# Finding the thickness of a film with (001) faces that gives Na4SnS4 (P-42_1c) a chosen minimum direct gap

For Na4SnS4 (P-42_1c), the minimum direct gap should reach 2.10 eV, give or take 0.01 eV. The setting varied is the thickness of a film with (001) faces, and each run uses PBE in SIESTA 5.4.2. Runs are available only at the following settings: 3.5, 7, 10.5 and 14 Å.

At 7 Å, the starting point, the result is 2.13 eV. The value is above the target, and a single run cannot tell the direction. A second run at 10.5 Å gives 2.10 eV. The result lies within the tolerance, and the search is finished.